I look for the biaxial strain in the (010) plane that gives VW3 (Cmmm) a density of 16.280 g/cm³, within 0.020 g/cm³. Method: AM05, run in SIESTA 5.4.2. Runs are possible at 0, +0.8, +1.6 and +2.4 % only.

At 0 % the result is 16.571 g/cm³. So far the result is too high. I know that stretching a crystal usually lowers its density. That points to +1.6 %, and there I got 16.291 g/cm³. This is close enough to 16.280 g/cm³. The search ends after two runs.